## Identification of a crystal with a given minimum direct gap among crystals of two elements

The aim was to identify, among 11 crystals of two elements, a crystal whose minimum direct gap equals 2.11 eV to within 0.20 eV. Calculations at the G0W0@PBE level were run with ABINIT for one candidate at a time. The crystal structures had been relaxed beforehand with PBE+D3(BJ). The table below gives the previously known mean atomic mass of each candidate.

```
candidate	mean atomic mass (u)
HgS (P3_221)	116.33
MgBr2 (CdI2 type)	61.37
CdCl2 (P4_2/nmc)	61.10
In2S3 (P-3m1)	65.16
ZrO2 (CdI2 type)	41.07
MgCl2 (fluorite)	31.74
PtS2 (P6_3mc)	86.40
MgCl2 (Cmcm)	31.74
ZnO (wurtzite)	40.69
WSe2 (P6_3/mmc)	113.93
GeS2 (P4_2/nmc)	45.58
```

The selection is guided by earlier results for crystals of two elements, in which a higher mean atomic mass mostly went with a smaller minimum direct gap.

The calculations began with GeS2, whose minimum direct gap came out as 2.34 eV. Since the last result was too high, a candidate with a higher mean atomic mass was taken. For CdCl2 (61.10 u), 4.68 eV was obtained. Against expectation, the value for CdCl2 lies further from the target. Evidently the mean atomic mass does not determine the outcome alone. The search was continued. A result above the target was obtained, so WSe2 was selected, having a higher mean atomic mass of 113.93 u. The calculation gave 2.03 eV. This crystal is therefore the one that was sought, and the search is ended.